Sought among 10 crystals that contain aluminium: a maximum zone-centre phonon frequency without LO shift of 1097.3 cm⁻¹, within 20.0 cm⁻¹. Candidates are calculated one at a time with SevenNet-l3i5 in SevenNet. Below are the volumes per atom of all candidates, as calculated earlier.

```
candidate     structure  volume per atom (Å³)
Al5GaN6              R3                  10.8
Al2Ga4As3P3        P3m1                  22.2
Ba2AlSbO6        P4/mmm                  13.3
AlNO4            P3_221                  10.7
AlGaIn2N4         P-4m2                  13.5
AlInHgTe2Se2         C2                  32.1
Al5CuIr              Cm                  15.1
Ta4AlTe8          F-43m                  27.5
Nb3Al3N8             Pm                  13.7
LaAlO3             P3m1                  13.8
```

In earlier results for crystals that contain aluminium, volumes per atom and maximum zone-centre phonon frequencies without LO shift mostly move in opposite directions: a larger volume per atom usually means a lower maximum zone-centre phonon frequency without LO shift. This guides the choice.

Starting with AlInHgTe2Se2: maximum zone-centre phonon frequency without LO shift 328.3 cm⁻¹.

Since the target is undershot, the next candidate is Al5GaN6, whose volume per atom is smaller at 10.8 Å³, and it returns 715.8 cm⁻¹.

Since the result falls short, the next pick has a smaller volume per atom: AlNO4 at 10.7 Å³, yielding 1092.3 cm⁻¹.

This crystal is the one looked for, and the search ends here.